Here is a search problem. Which of these 10 crystals of space group Pbcn has a minimum optical phonon frequency of 188 cm⁻¹ to within 5 cm⁻¹? We answer it with VASP at the PBEsol level, one candidate after another. We start from the mean nearest-neighbour distance of the candidates, which earlier calculations provide:

```
candidate  mean nearest-neighbour distance (Å)
CaCl2                                   2.7134
SiO2                                    1.7707
MgH2                                    1.9020
TaAlO4                                  1.8908
Al2O3                                   1.8645
HfO2                                    2.0282
TiO2                                    1.8711
SnO2                                    2.0429
PbO2                                    2.1448
ZrO2                                    2.0755
```

Earlier results for crystals of space group Pbcn show that those with a larger mean nearest-neighbour distance mostly have a lower minimum optical phonon frequency. We use this to guide the choice.

First up is TaAlO4, with a result of 88 cm⁻¹. Since the result is too low, SiO2 comes next. Its mean nearest-neighbour distance of 1.7707 Å is smaller. The calculation gives 344 cm⁻¹. Drawing a straight line through the last two points, we expect the target near a mean nearest-neighbour distance of 1.8439 Å. The closest candidate left is Al2O3, at 1.8645 Å. Its result is 204 cm⁻¹. A straight line through the last two results puts the target at a mean nearest-neighbour distance of about 1.8752 Å. Of the remaining candidates, TiO2 comes nearest (1.8711 Å), and it gives 147 cm⁻¹. At this point the exercise has a clear outcome. Following the rule, the wanted crystal should have a mean nearest-neighbour distance from 1.8645 Å to 1.8711 Å, but no untried candidate lies in that interval. Of the crystals we did compute, Al2O3 came nearest, with 204 cm⁻¹. In all, the search took four runs.